Here the candidates are 13 crystals of space group R-3m, and the target is a maximum zone-centre phonon frequency without LO shift of 250 cm⁻¹ within 6 cm⁻¹. We compute it with EAM in LAMMPS 22 Jul 2025 for one crystal at a time. Earlier calculations give the mean nearest-neighbour distance of each candidate, as listed in the table below.

```
candidate  mean nearest-neighbour distance (Å)
Ti2Co3Ag                                  2.60
Ni5Cu3                                    2.51
Ag2Au5                                    2.87
Co3Pd                                     2.52
AlCu2Ag                                   2.61
NiAg                                      2.73
TaW6Mo                                    2.75
Cu6Pt                                     2.55
FeCo2Pt4                                  2.61
FeCo2Pd4                                  2.64
Co2Ag3                                    2.71
Al2Cu3Pt3                                 2.53
Fe2Ni5                                    2.45
```

What we know from crystals of space group R-3m is that a larger mean nearest-neighbour distance tends to come with a lower maximum zone-centre phonon frequency without LO shift. The choice of candidates follows from this.

1. Our first candidate, TaW6Mo, gives 229 cm⁻¹.
2. The result is below target, so Co2Ag3, with a smaller mean nearest-neighbour distance of 2.71 Å, is next. It gives 230 cm⁻¹.
3. With the value too low, the next choice is FeCo2Pd4, which has a smaller mean nearest-neighbour distance of 2.64 Å and gives 251 cm⁻¹.

That makes it the crystal we set out to find.